The question was at which strain along [0001] under uniaxial stress the volume per atom of YbMg2BiSb (P3m1) came to 29.44 Å³, within 0.01 Å³. This was answered by SevenNet-l3i5 calculations in SevenNet. We could run the calculations at -2.25, -1.5, -0.75 and 0 %, and at no other settings.

First run at -2.25 %: 29.35 Å³.

So far the result was too low. It is known that stretching a crystal usually gives it more volume. On that basis -1.5 % was chosen next. It gave 29.45 Å³.

The result lay within the tolerance, so the search stopped there.